You want to know what biaxial strain in the (001) plane brings the volume per atom of Al3GaAs2P2 (Pm) to 22.57 Å³, give or take 0.05 Å³. I find out with PBE in CP2K. The available runs cover -1, 0, +1 and +2 %, with nothing in between.

I start at -1 % and get 21.94 Å³. The value so far is too low. Since stretching a crystal usually gives it more volume, I move to 0 %, which gives 22.27 Å³. Going by a straight line through the last two points, the target lies at about +0.9 %. So I take +1 %, the nearest setting, which gives 22.59 Å³. This meets the target 22.57 Å³ within the tolerance, so no further runs are needed.

The table below lists all the runs I describe above, in the order I ran them.

| strain (%) | volume per atom (Å³) |
|---|---|
| -1 | 21.94 |
| 0 | 22.27 |
| 1 | 22.59 |